The question in this part is which of 15 tin-doped crystals has a change in volume per atom of 1.6 %, within 0.1 %, where the change in volume per atom is calculated for one candidate at a time with PET-MAD-S 1.6+D3(BJ) in UPET. Earlier calculations provide the distance to the site's neighbours of all the candidates, and these values are collected in the following table.

<table>
<tr><th>candidate</th><th>crystal structure</th><th>defect</th><th>mean distance to neighbours (Å)</th></tr>
<tr><td>In2AsP</td><td>P3m1</td><td>Sn-doped, cell of 36 atoms</td><td>2.589</td></tr>
<tr><td>InSiTe3</td><td>P-31m</td><td>Sn-doped, cell of 30 atoms</td><td>3.051</td></tr>
<tr><td>In4TeSe2S</td><td>P3m1</td><td>Sn-doped, cell of 32 atoms</td><td>2.705</td></tr>
<tr><td>Al5As3P2</td><td>R3m</td><td>Sn-doped, cell of 30 atoms</td><td>2.572</td></tr>
<tr><td>YScPt2Bi2</td><td>P-4m2</td><td>Sn-doped, cell of 24 atoms</td><td>2.717</td></tr>
<tr><td>GaBP2</td><td>R3m</td><td>Sn-doped, cell of 28 atoms</td><td>2.407</td></tr>
<tr><td>ZnTe</td><td>wurtzite</td><td>Sn-doped, cell of 36 atoms</td><td>2.924</td></tr>
<tr><td>Al3Ga2SbAs4</td><td>R3m</td><td>Sn-doped, cell of 30 atoms</td><td>2.689</td></tr>
<tr><td>AlInAs2</td><td>P-4m2</td><td>Sn-doped, cell of 32 atoms</td><td>2.618</td></tr>
<tr><td>Ga3As2P</td><td>Imm2</td><td>Sn-doped, cell of 30 atoms</td><td>2.543</td></tr>
<tr><td>Al2InN3</td><td>Cmc2_1</td><td>Sn-doped, cell of 24 atoms</td><td>2.053</td></tr>
<tr><td>RuSb2</td><td>Pnnm</td><td>Sn-doped, cell of 24 atoms</td><td>2.867</td></tr>
<tr><td>GaAlN2</td><td>P3m1</td><td>Sn-doped, cell of 32 atoms</td><td>2.035</td></tr>
<tr><td>GaAlAs2</td><td>Pmn2_1</td><td>Sn-doped, cell of 32 atoms</td><td>2.589</td></tr>
<tr><td>InP</td><td>zinc blende</td><td>Sn-doped, cell of 32 atoms</td><td>2.704</td></tr>
</table>

Since earlier results for tin-doped crystals show that a larger distance to the site's neighbours generally comes with a smaller change in volume per atom, this was used as a guide in the search.

Starting with Sn-doped Ga3As2P, the change in volume per atom comes out as 2.5 %.

As this is too high, a crystal with a larger distance to the site's neighbours was needed, so Sn-doped YScPt2Bi2 (distance to the site's neighbours of 2.717 Å) came next and gave −0.6 %.

The value is below the target, so the search moves to a candidate with a smaller distance to the site's neighbours. This is Sn-doped Al5As3P2, whose distance to the site's neighbours is 2.572 Å, and it gives 1.8 %.

The result is too high, which points to a larger distance to the site's neighbours. The next candidate is therefore Sn-doped AlInAs2, with a distance to the site's neighbours of 2.618 Å, and it gives 1.6 %.

This value is sufficiently close to the target, so this crystal is the one the search was aiming for.